Finding the biaxial strain in the (100) plane that gives SiO2 (rutile) a wanted density

We want the density of SiO2 (rutile) to be 4.45 g/cm³, within 0.01 g/cm³, and vary the biaxial strain in the (100) plane to get there. The calculations use non-SCC DFTB in DFTB+ 25.1. Possible runs are restricted to the settings -2, -1, 0, +1 and +2 %.

Run 1 is at +2 %. It gives 4.36 g/cm³. The value so far is too low. Since stretching a crystal usually lowers its density, the next setting should lie on the side that corrects this, so the next run uses 0 %. It gives 4.45 g/cm³. That is close enough to the target 4.45 g/cm³, and the search ends after two runs.